In this example, the question is which of 12 crystals of space group P6/mmm has a density of 5.87 g/cm³, within 0.40 g/cm³. We calculate the density for one candidate at a time, using PBE in the unnamed plane-wave code. Before starting, here is the mean atomic mass of each candidate, which is already known.

```
candidate,mean atomic mass (u)
La3HfO,122
Ba2Hf2O,130
Ta2H3,73
Mn2AlCu3,55
Be2S,17
Be3Te2Se,60
TiInS3,52
CsH2,45
Ca3As2,54
GeF5,28
GaAs5,74
Ta4O,148
```

For crystals of space group P6/mmm, earlier results show a common pattern: when the mean atomic mass is higher, the density is mostly higher as well. Let's use that to pick candidates.

Starting with La3HfO, the calculation yields 6.78 g/cm³. The value lies above the target. A crystal with a lower mean atomic mass is therefore next: GaAs5, whose mean atomic mass is 74 u. It gives 5.94 g/cm³. That value is close enough to the target of 5.87 g/cm³, and this crystal is the one the search was after. It took two runs.